Target for this search: a work function of 3.97 eV, within 0.02 eV, among 11 films that contain magnesium. Candidates are calculated in turn with PBEsol in VASP 6.6.1.

Listed here is mean nearest-neighbour distance for the candidates, as found in earlier calculations.

| candidate | crystal structure | film | mean nearest-neighbour distance (Å) |
|---|---|---|---|
| MgAg3(100) | I4/mmm | 8.1 Å | 2.8414 |
| MgNi(110) | CsCl type | 12.8 Å | 2.5679 |
| MgAgSn(001) | – | 10 Å, Sn at the surface | 2.8108 |
| MgSb2(010) | P2_1/m | 8.1 Å | 2.8441 |
| MgAgN(010) | Pnma | 7.1 Å | 2.1735 |
| MgCd3S4(010) | P2_1/m | 5.7 Å | 2.6006 |
| MgZrInRu(110) | P4mm | 6.9 Å | 2.7530 |
| Mg3Zn2Bi5(11-20) | – | 9 Å, Zn at the surface | 2.9405 |
| MgInCd(010) | – | 9 Å, Cd at the surface | 3.0968 |
| MgAl7(11-20) | R-3m | 7.2 Å | 2.7837 |
| Sr5Mg(10-10) | R32 | 8.1 Å | 3.6106 |

For films that contain magnesium, earlier results indicate that work function mostly falls where mean nearest-neighbour distance is larger. The search uses this to pick candidates.

1. A first calculation on MgZrInRu(110) yields 4.24 eV.
2. Since the result is above the target, MgSb2(010) is chosen next for its larger mean nearest-neighbour distance of 2.8441 Å. Its result is 4.11 eV.
3. From the last two results, a straight line points to a mean nearest-neighbour distance of about 2.9422 Å. Closest to that is Mg3Zn2Bi5(11-20), with 2.9405 Å, which gives 3.98 eV.

This crystal is the one that was looked for, and the search ends here.